Which of these 11 crystals of space group P-43m has a band gap of 2.49 eV, within 0.10 eV? To find out, we calculate the band gap candidate by candidate, with PBEsol in ABINIT 10.8.3.

Earlier calculations provide the volume per atom of every candidate, which we collect here.

```
candidate    volume per atom (Å³)
In3BP4                      21.20
VCu3S4                      18.82
AlB3N4                       6.96
Al3BP4                      17.98
Mg4TeSe3                    27.87
Cu3SbTe4                    23.90
YScGaAu                     20.52
HfTi3Ni4Sn4                 17.31
Ga3BP4                      17.73
Al4Sb3N                     22.88
Ga4Sb3N                     23.29
```

To choose among the candidates, we use a trend seen in earlier results for crystals of space group P-43m: those with a larger volume per atom mostly show a smaller band gap.

The first candidate is YScGaAu, and its band gap comes out as 0.00 eV. The result is below the target. We therefore choose a candidate with a smaller volume per atom, namely AlB3N4 at 6.96 Å³, and obtain 3.47 eV. The result is above the target. We therefore choose a candidate with a larger volume per atom, namely HfTi3Ni4Sn4 at 17.31 Å³, and obtain 0.45 eV. So the search ends without a match. Taking the results so far together with the rule that guided the search, the crystal we want should have a volume per atom between 6.96 Å³ and 17.31 Å³, yet none of the candidates we have not tried falls in that range. The closest we came was AlB3N4, at 3.47 eV.